## Screening crystals that contain aluminium for a chosen minimum direct gap

Out of 13 crystals that contain aluminium, which has a minimum direct gap of 1.1 eV, within 0.1 eV? I computed candidates one after another with PBEsol+SOC in GPAW 26.7.0. All structures had been relaxed with r2SCAN before these runs. Known mean atomic mass of each candidate:

```
candidate,structure,mean atomic mass (u)
AlAgSiS4,I-4,41.6
Sc3AlN4,Cmmm,27.2
AlAuS2,I-42d,72.0
GaAlN2,P3m1,31.2
LiAlS2,I-42d,24.5
AlIn2P3,P3m1,58.3
AlN,rock salt,20.5
AlAgS2,I-42d,49.7
NaAlS2,I-42d,28.5
ScAl2GaO6,P-3m1,26.5
Al6GaSbAs6,Cm,57.4
AlIn2AsP2,P3m1,65.6
Al6GaAs6P,Cm,50.9
```

The choice uses a trend from earlier results for crystals that contain aluminium: where the mean atomic mass is higher, the minimum direct gap is mostly smaller. First candidate ScAl2GaO6, result 3.4 eV. Too high. A higher mean atomic mass should help, so AlAgS2 (49.7 u) comes next and yields 1.8 eV. Joining the last two results by a straight line, the target falls at a mean atomic mass of about 59.9 u. Next is AlIn2P3, at 58.3 u: 1.1 eV. That is the one, so no further candidates need to be checked.